### Finding the biaxial strain in the (100) plane at which GaSbTeSe2 (Cm) reaches a target density

The task is to bring the density of GaSbTeSe2 (Cm) to 6.152 g/cm³, within 0.007 g/cm³, by changing the biaxial strain in the (100) plane. Each run is a PBE+D3(BJ) calculation in VASP. We can only run the calculation at -1, 0, +1 and +2 %. No other settings are available.

The first run, at 0 %, gives 6.233 g/cm³. So far the result is too high. Because stretching a crystal usually lowers its density, the next setting is +1 %. It gives 6.187 g/cm³.

By a straight line through the last two runs, the target lies near +1.8 %. The nearest setting is +2 %. It yields 6.153 g/cm³. The value matches 6.152 g/cm³ within the tolerance, and no further run is needed.